For Al2InSb3 (P3m1), the question is which strain along [1-100] under uniaxial stress brings the volume per atom to 32.36 Å³, within 0.01 Å³. This is answered by calculations with PBE in VASP 6.6.1. Runs are limited to 0, +0.5, +1 and +1.5 %, and no intermediate settings are available.

The first run, at 0 %, gives 32.20 Å³.

Physically, stretching a crystal usually gives it more volume. As the value so far is too low, the next run was made with +1 %, which yields 32.36 Å³.

This lies within the tolerance, and the search is complete after two runs in total.